The elastic constant C11 of 15 crystals of three elements is calculated one by one with PBE (CP2K 2026.2) until one reaches 357 GPa within 10 GPa.

From earlier calculations, volume per atom is already available for each candidate:

| candidate | structure | volume per atom (Å³) |
|---|---|---|
| TiNiGe | half-Heusler | 15.222 |
| ZrHfO4 | P-4m2 | 11.388 |
| YPdBi | half-Heusler | 25.720 |
| Lu2Zr2O7 | Fd-3m | 13.027 |
| Si4GeC | P3m1 | 17.462 |
| Ca3Se2S | P-6m2 | 25.960 |
| TaSi3Ge4 | P-43m | 23.346 |
| TaAl6W | P4/mmm | 15.620 |
| NbSiC2 | P-4m2 | 12.457 |
| Al3AsP2 | I-4m2 | 21.758 |
| HfSiO4 | I4_1/amd | 10.857 |
| CaPbF4 | R-3m | 16.201 |
| ScInN2 | P4/mmm | 12.401 |
| Cs2SnI6 | Fm-3m | 48.917 |
| CsPbBr3 | cubic perovskite | 43.897 |

For crystals of three elements, earlier results give a trend: where the volume per atom is larger, the elastic constant C11 is mostly lower. The choice of candidates follows this.

The first candidate, CaPbF4, gives 98 GPa.

To bring the result up, HfSiO4 is calculated next, with a smaller volume per atom of 10.857 Å³. It gives 411 GPa.

Estimate by straight line: volume per atom ≈ 11.779 Å³. Next ZrHfO4 (11.388 Å³): 350 GPa.

Accepted as the crystal looked for. Total: three runs.